At which biaxial strain in the (001) plane does the mean nearest-neighbour distance of CeCo2Si2 (I4/mmm) reach 2.422 Å, within 0.002 Å? Calculations with PET-OMat-S in UPET answer this. Runs can be performed at -2, -1, 0, +1 and +2 % and at no other setting.

Starting at 0 % gives 2.445 Å. So far the value is too high, and stretching a crystal usually moves its atoms apart. This points to -1 %, which gives 2.433 Å. A linear estimate from the last two runs puts the target near -1.9 %. The closest setting available is -2 %, which gives 2.421 Å. The target 2.422 Å is met within the tolerance, which ends the search after three runs.